The question is which of 11 crystals that contain lead has a volume per atom within 0.700 Å³ of 11.755 Å³. PBEsol calculations in the unnamed code are done for one candidate at a time.

The mean atomic mass of each candidate is already known and is listed below.

| candidate | mean atomic mass (u) |
|---|---|
| PbI2 (Pnma) | 153.67 |
| ZrSnPb2O6 (Pmm2) | 72.03 |
| SiPbO4 (F-43m) | 49.88 |
| Sn3Pb (I-42d) | 140.83 |
| BaPbO3 (R3m) | 78.51 |
| BaPb5 (P6/mmm) | 195.55 |
| Li2PbF6 (P321) | 37.23 |
| Ti4ZnPbN2 (P-6m2) | 61.51 |
| La2ZrPbO6 (R32) | 67.22 |
| PbF2 (Pnma) | 81.73 |
| SiGe2Pb3 (P3m1) | 132.49 |

For crystals that contain lead, earlier results indicate that the volume per atom is mostly larger when the mean atomic mass is higher. This rule guided the next choice.

Starting with BaPbO3, the calculated volume per atom is 15.710 Å³.

The result is too high, so a crystal with a lower mean atomic mass is chosen next: Ti4ZnPbN2, with 61.51 u. It gives 13.762 Å³.

A straight line through the last two results puts the target at a mean atomic mass of about 44.00 u. Of the crystals left, SiPbO4 comes nearest, at 49.88 u, and gives 24.216 Å³.

The value for SiPbO4 is further from the target than expected from its mean atomic mass, which shows that mean atomic mass is not all that counts. Since the value is too high, the next candidate should have a lower mean atomic mass. Li2PbF6 (37.23 u) is chosen and gives 12.078 Å³.

Since the result agrees with 11.755 Å³, this crystal is the one that was looked for.